## Pressure required for a target volume per atom in RuO2 (rutile)

The aim is to find the pressure at which RuO2 (rutile) has a volume per atom of 10.19 Å³, to within 0.01 Å³. Calculations were performed with PBEsol using Quantum ESPRESSO. The search is restricted to the computed settings, namely 0, 1.5, 3 and 6 GPa.

The search begins at 1.5 GPa, where the result is 10.24 Å³.

As pressure lowers the volume per atom, and the value obtained so far was too high, the search continued with 6 GPa. The result was 10.09 Å³.

A straight line through the last two runs reaches the target at about 3.0 GPa. The nearest available setting is 3 GPa, which gives 10.19 Å³.

This value lies within the tolerance of the target, and the search stops after three runs.